PBEsol calculations in the unnamed plane-wave code are used to find the biaxial strain in the (001) plane that gives Ba2HfS4 (I4/mmm) a maximum zone-centre phonon frequency without LO shift of 390.62 cm⁻¹. A result within 3.00 cm⁻¹ counts as a match. Runs are available only at -2.25, -1.5, -0.75 and 0 %.

Starting at 0 % gives a value of 372.27 cm⁻¹. The first run sat at the edge of the available settings. It came out too low. Settings on only one side are left to try. The run with -1.5 % gives 405.94 cm⁻¹. A straight line through the last two runs reaches the target at about -0.82 %. The nearest available setting is -0.75 %. It gives 388.89 cm⁻¹. This lies close enough to the target of 390.62 cm⁻¹. The search stops after three runs.